# Determination of the strain along [001] under uniaxial stress at which Al2Ga2GeO8 (C2/m) attains a specified transverse strain

The transverse strain of Al2Ga2GeO8 (C2/m) is to be brought to 0.60 %, within 0.07 %, by adjusting the strain along [001] under uniaxial stress. Each run is a MACE-MPA-0+D3(BJ) calculation in MACE. The settings open to calculation are restricted to -2.4, -1.2, +1.2 and +2.4 %.

At -1.2 %, the starting point, the result is 0.36 %. The search has so far produced a value that is too low. Because a crystal that is stretched in one direction usually shrinks across it, it proceeds to -2.4 %, where the result is 0.73 %. No available setting meets the target. Settings -2.4 % and -1.2 % are adjacent and bracket 0.60 %, yet both miss it by more than the tolerance. The nearer result, 0.73 %, comes from -2.4 %, and a straight line between the two results crosses the target at roughly -2.0 %.